Matching a target electron affinity within films that contain gallium

Looking among 8 films that contain gallium for an electron affinity of 3.4 eV within 0.1 eV. Electron affinity is calculated for one candidate at a time, with MS2 in VASP 6.6.1. Geometries come from an earlier relaxation with PBEsol. Each candidate already has a calculated band gap, listed below.

```
candidate	crystal structure	film	band gap (eV)
Al2GaP2N(11-20)	P3m1	5.5 Å	0.9
AlGaO3(11-20)	R-3	9.8 Å	2.6
AlGaInP3(11-20)	P3m1	7.9 Å	1.6
MgAlGaO4(11-20)	R3m	6.3 Å	2.9
AlGa4AsP4(100)	Imm2	5.8 Å	0.5
Al2GaIn3As3P3(010)	Cm	6.1 Å	0.6
AlGaPN(11-20)	P3m1	8.6 Å	1.4
GaInSb2(11-20)	R3m	8.9 Å	0.7
```

The choice is guided by earlier results for films that contain gallium: where the band gap is larger, the electron affinity is mostly smaller.

Run 1 is AlGa4AsP4(100), with electron affinity at 5.0 eV. To bring the result down, MgAlGaO4(11-20) was tried, having a larger band gap of 2.9 eV. It gives 3.4 eV. It is within tolerance, so this is the crystal sought.